We sought the crystal among 8 crystals of space group Cm that contain sulfur whose effective hole mass is 0.303 mₑ, within 0.010 mₑ. The effective hole mass was calculated for one candidate at a time with PBE in VASP. The table below lists the band gap of each candidate, taken from earlier calculations.

```
candidate    band gap (eV)
Cd6Te3Se2S           0.302
Zr4SN4O              2.012
Cd3HgS4              0.621
Ge2Bi2Te3S2          0.672
Mg2Cd6Se5S3          0.923
Cd3HgSe2S2           0.297
Zn7HgSe2S6           1.178
Tl3AsSe2S            0.906
```

The search is guided by a trend seen in earlier results for crystals of space group Cm that contain sulfur. In these, a larger band gap is mostly accompanied by a larger effective hole mass.

The first calculation, for Cd6Te3Se2S, gave 0.138 mₑ. Since the value was below the target, we chose a crystal with a larger band gap. The choice was Ge2Bi2Te3S2, at 0.672 eV, which gave 0.492 mₑ. A linear estimate based on the last two results points to a band gap of about 0.474 eV. The next candidate was therefore Cd3HgS4, at 0.621 eV, which gave 0.242 mₑ. The search ended without a match. Given the results so far and the rule that guided the search, the wanted crystal should have a band gap between 0.621 eV and 0.672 eV. None of the untried candidates falls within this interval. The closest result was that of Cd3HgS4, at 0.242 mₑ.